Here the goal is a change in volume per atom of -12.4 % for MgPbS2 (R3m), within 0.5 %, and the setting to vary is pressure. All runs use LDA in VASP 6.6.1. The available runs are at 2, 4, 6 and 8 GPa, and computing at any other setting was not possible.

A first run at 8 GPa yields -13.4 %.

With the first run at the end of the range already too low, the search could only move one way. Running 4 GPa gave -7.6 %.

Between 4 GPa and 8 GPa the target is crossed, so 6 GPa comes next. That gives -10.7 %.

The search ends without a match. Results for 6 GPa and 8 GPa bracket -12.4 %, yet both miss the tolerance. Of the two, 8 GPa is closer (-13.4 %). A linear estimate puts the target at about 7.3 GPa.

The full list of runs, kept in the order they were carried out, is below.

| pressure (GPa) | change in volume (%) |
|---|---|
| 8 | -13.4 |
| 4 | -7.6 |
| 6 | -10.7 |